Looking through molybdenum-doped crystals for a set value of substitution energy

Using PET-OMat-S+D3(BJ) in UPET 0.3.1, we go through 9 molybdenum-doped crystals one at a time, looking for a substitution energy of -0.539 eV within 0.060 eV.

From earlier calculations we already know the distance to the site's neighbours of each candidate:

| candidate | crystal structure | defect | mean distance to neighbours (Å) |
|---|---|---|---|
| W2TeSeS2 | P3m1 | Mo-doped, cell of 24 atoms | 2.5594 |
| W4Te3S5 | P3m1 | Mo-doped, cell of 36 atoms | 2.4324 |
| ZnS | zinc blende | Mo-doped, cell of 32 atoms | 2.3774 |
| WSeS | P-6m2 | Mo-doped, cell of 24 atoms | 2.4176 |
| TaNbAsP | Pc | Mo-doped, cell of 32 atoms | 2.5319 |
| TaP | I4_1md | Mo-doped, cell of 36 atoms | 2.4902 |
| WS2 | R3m | Mo-doped, cell of 48 atoms | 2.4033 |
| WTeSe | P6_3mc | Mo-doped, −1.5% biaxial strain in the (0001) plane, cell of 24 atoms | 2.6206 |
| W4TeS7 | P3m1 | Mo-doped, cell of 36 atoms | 2.4121 |

Earlier results for molybdenum-doped crystals show that those with a larger distance to the site's neighbours mostly have a lower substitution energy. We use this to guide the choice.

1. Our first calculation, for Mo-doped TaP, gives 0.721 eV.
2. Too high, so we move to a larger distance to the site's neighbours and try Mo-doped W2TeSeS2 (2.5594 Å), which gives -0.420 eV.
3. Above the target, so we choose Mo-doped WTeSe, whose distance to the site's neighbours of 2.6206 Å is larger, and obtain -0.512 eV.

That is within the tolerance, so the search is over.